**Screening films with (110) faces by work function**

Among 12 films with (110) faces, I looked for one with a work function of 5.019 eV to within 0.080 eV, running PBEsol in CP2K 2026.2 on one candidate after the other.

For each candidate, the mean nearest-neighbour distance from earlier calculations is as follows.

```
candidate,crystal structure,film,mean nearest-neighbour distance (Å)
PbS(110),rock salt,10.6 Å,2.863
Lu3Sc2Se5(110),–,"10 Å, Sc at the surface",2.682
TiNbC2(110),P4/mmm,4.4 Å,2.120
AlPt(110),CsCl type,4.3 Å,2.618
Re2W5(110),C2/m,4.3 Å,2.485
Ti2AlGa(110),Pmmm,4.6 Å,2.723
BaSrCd2(110),–,"11 Å, Ba at the surface",3.405
TaAlRu2(110),P4/mmm,4.4 Å,2.558
NiPdSiGe(110),Pmm2,4.6 Å,2.439
Al2NiCu(110),P4/mmm,6.1 Å,2.471
Lu3Pb2Se5(110),–,"10 Å, Pb at the surface",2.795
MoC(110),zinc blende,14.8 Å,1.998
```

For films with (110) faces, earlier results link a larger mean nearest-neighbour distance to a smaller work function in most cases. This is used to pick the next candidate.

I started with Lu3Sc2Se5(110) and got a work function of 3.162 eV. That is too low, so the next pick has a smaller mean nearest-neighbour distance: MoC(110), with 1.998 Å. It gives 5.041 eV. With this result inside the tolerance, the search is complete after two runs.